At which pressure does the density of Cu2Te (antifluorite) equal 7.73 g/cm³, within 0.04 g/cm³? PBE calculations in SIESTA are used to answer this. Runs are available at 0, 3, 6 and 9 GPa and at no intermediate or further settings.

The run at 0 GPa is the first and gives 7.03 g/cm³. Because pressure raises the density, a value that is too low indicates which side to search. The next setting was 3 GPa, and the result was 7.29 g/cm³. A straight line through the last two runs reaches the target at about 8.1 GPa. The nearest available setting is 9 GPa, which gives 7.74 g/cm³. The result is within the tolerance, which ends the search. In total, three runs were needed.